Calculations with r2SCAN in VASP 6.6.1 are performed on one candidate at a time to find which of 10 crystals of space group Aem2 has a band gap of 0.4 eV, within 0.1 eV.

For each candidate, the formation energy obtained in earlier calculations is given in the table below.

| candidate | formation energy (eV/atom) |
|---|---|
| Cu2HgGeTe4 | -0.10 |
| Cu2HgSnTe4 | -0.18 |
| MgZnCdHgTe4 | -0.59 |
| MgGa2SiAs4 | -0.40 |
| Cu2HgSiTe4 | -0.13 |
| GaInAs2 | -0.41 |
| Ga2HgS4 | -0.65 |
| ZnCd2HgSe2S2 | -0.65 |
| CuAgHgSnSe4 | -0.25 |
| Mg2AlAgS4 | -1.27 |

For crystals of space group Aem2, it is known from earlier results that the band gap is mostly smaller where the formation energy is higher. This relation served as a guide in the search.

The first candidate is Cu2HgGeTe4, for which a band gap of 0.0 eV is obtained. The result lies below the target. Accordingly, CuAgHgSnSe4, whose formation energy of -0.25 eV/atom is lower, is calculated next and gives 0.0 eV. The value is too low, and GaInAs2, having a lower formation energy of -0.41 eV/atom, is therefore examined. It gives 0.4 eV. This crystal is therefore the one that was sought, and the search was concluded after three runs.